## Identification of a crystal with a specified maximum zone-centre phonon frequency without LO shift among crystals that contain tellurium

The task was to find which of 14 crystals that contain tellurium has a maximum zone-centre phonon frequency without LO shift of 189.86 cm⁻¹, within 7.00 cm⁻¹. The maximum zone-centre phonon frequency without LO shift was calculated for one candidate at a time with PBE in CP2K.

The table below gives the known mean atomic mass for every candidate.

```
candidate,mean atomic mass (u)
WSnTe8 (P422),132.3
In2TeS (Ima2),97.3
ZnCdTe2 (P3m1),108.2
RbYTe2 (P6_3/mmc),107.4
Pb2TeS (P4/mmm),143.5
YTe (WC type),108.3
Pb2TeSe (R-3m),155.2
Cd4TeSeS2 (P3m1),90.0
YAuTe2 (R3m),135.3
PbBi2Te4 (I-4m2),162.2
CdTe (zinc blende),120.0
HgZnTe2 (P3m1),130.3
SnPbTe2 (R-3m),145.3
ZrTeO4 (Cmmm),47.1
```

The candidates were ordered using a trend found in earlier results for crystals that contain tellurium: those with a higher mean atomic mass mostly had a lower maximum zone-centre phonon frequency without LO shift. The initial candidate, PbBi2Te4, yielded a maximum zone-centre phonon frequency without LO shift of 99.68 cm⁻¹. Since the value fell short of the target, Pb2TeS was chosen for its lower mean atomic mass of 143.5 u. The result was 83.75 cm⁻¹. Pb2TeS did not follow the rule of thumb: its result moved away from the target. The mean atomic mass alone was therefore not decisive, and further candidates were calculated. To bring the value up, a lower mean atomic mass was needed. CdTe, at 120.0 u, was calculated and returned 133.38 cm⁻¹. The last two results, joined by a straight line, indicated a mean atomic mass of roughly 93.3 u. The next candidate was Cd4TeSeS2 (90.0 u), giving 269.29 cm⁻¹. By linear estimate, the target corresponded to a mean atomic mass of about 107.5 u. RbYTe2 was the closest remaining match at 107.4 u and gave 185.18 cm⁻¹. This crystal satisfied the criterion, and the search was closed.